Picking out a crystal of wanted band gap from crystals of space group P-4m2 that contain phosphorus

We search 12 crystals of space group P-4m2 that contain phosphorus for one with a band gap of 0.40 eV, within 0.06 eV, computing candidates one by one with PW91 in FLEUR. All crystal structures used here come from an earlier relaxation with PBE. Each candidate's mean atomic mass is known beforehand and given below.

```
candidate  mean atomic mass (u)
In2AsP                    83.88
Al2AsP                    39.96
GaAlP2                    39.66
Na2InAuP2                 69.95
InBP2                     46.89
Na2InAgP2                 55.10
Na2LiInP2                 38.28
GaInP2                    61.62
AlBP2                     24.93
GaBP2                     35.62
Al2GaInP4                 45.30
In2SbP                    95.59
```

For crystals of space group P-4m2 that contain phosphorus, earlier results mostly pair a higher mean atomic mass with a smaller band gap. Candidates are picked with this in mind. For AlBP2, the first candidate, the result is 0.75 eV. Too high. Moving to a higher mean atomic mass, we try GaBP2 (35.62 u) and get 0.38 eV. That matches the target of 0.40 eV, and the search among crystals stops here.